For LiNbO3 (R3c), the shear strain between [1-100] and [0001] giving a mean nearest-neighbour distance of 1.8915 Å, to within 0.0010 Å, was sought through a series of calculations with PET-MAD-S 1.6 in UPET 0.3.1. Calculations could be carried out only at 0, +2.25, +4.5 and +6.75 %.

The search began at 0 %, where the calculation gave 1.9109 Å.

At the outermost setting, the first run had returned a value above the target. The search continued on the one remaining side with +4.5 %, which gave 1.8968 Å.

From the last two runs, a linear estimate placed the target at roughly +6.2 %. The nearest setting available was +6.75 %, which gave 1.8910 Å.

This was within the tolerance, and the search ended.

Each of the runs described above appears in the table below, in the order in which it was made.

| strain (%) | mean nearest-neighbour distance (Å) |
|---|---|
| 0 | 1.9109 |
| 4.5 | 1.8968 |
| 6.75 | 1.8910 |